Finding the pressure at which KSn2Cl5 (I4/mcm) reaches a target density

The aim of this numerical experiment is to find the pressure at which the density of KSn2Cl5 (I4/mcm) reaches 3.3 g/cm³, within 0.1 g/cm³, using r2SCAN calculations in the unnamed code. The setup permits computations at 0, 1, 2 and 4 GPa, and no further settings are included in the series.

Starting at 4 GPa, we obtain 3.9 g/cm³. As the current result is too high and pressure raises the density, the search continues on the side this indicates, with 2 GPa. That run gives 3.7 g/cm³. The change moved the value toward the target without reaching it. The next run is therefore made further on, at 1 GPa, and yields 3.5 g/cm³. Drawing a straight line through the two most recent results, we estimate that the target is reached near 0.0 GPa. We therefore run at 0 GPa, the closest available setting, and obtain 3.3 g/cm³. The target of 3.3 g/cm³ is thus met within the tolerance, which concludes the search.

The following table gives every run of the procedure in the sequence in which it was performed.

\begin{tabular}{lr}
\hline
pressure (GPa) & density (g/cm³) \\
\hline
4 & 3.9 \\
2 & 3.7 \\
1 & 3.5 \\
0 & 3.3 \\
\hline
\end{tabular}